Which of 11 crystals of three elements has a volume per atom of 13.945 Å³, within 0.500 Å³? The volume per atom is calculated with PBE in VASP for one candidate at a time. The candidates and their known mean atomic mass are listed in the table below.

| candidate | mean atomic mass (u) |
|---|---|
| TlFe3Sn (Pnma) | 98.1 |
| Ta8CoNi3 (P422) | 140.2 |
| Li4ClF3 (Pm-3m) | 15.0 |
| ZnTeO4 (Pnma) | 42.8 |
| ZrTa2C3 (C2/m) | 81.5 |
| GeSn14C (F-43m) | 109.2 |
| DyH3O3 (P6_3/m) | 30.5 |
| Fe6Sn4C (P6_3/mmc) | 74.7 |
| V2NiB2 (Pnnm) | 36.4 |
| Sc5Co2C7 (Cmmm) | 30.5 |
| PrCr2Sb (I4_1/amd) | 91.7 |

Among crystals of three elements, a higher mean atomic mass mostly goes with a larger volume per atom, according to earlier results. The search makes use of this. The search starts with Ta8CoNi3, whose volume per atom comes out as 15.694 Å³. The result lies above the target. The search therefore moves to GeSn14C, whose mean atomic mass is lower at 109.2 u, and obtains 32.866 Å³. The calculation for GeSn14C did not bring the result closer to the target, which shows that factors other than the mean atomic mass play a part. The search goes on. To bring the value down, the next candidate is Li4ClF3, with a lower mean atomic mass of 15.0 u. Its result is 10.934 Å³. Because the result is too low, DyH3O3 is calculated next. Its mean atomic mass of 30.5 u is higher, and it yields 8.965 Å³. Contrary to the rule of thumb, DyH3O3 lies further from the target than the previous candidate. Other factors besides the mean atomic mass evidently matter, and the search goes on. To raise the value, the next candidate is ZnTeO4, with a higher mean atomic mass of 42.8 u. Its result is 14.089 Å³. With this result the search for a crystal matching 13.945 Å³ is complete.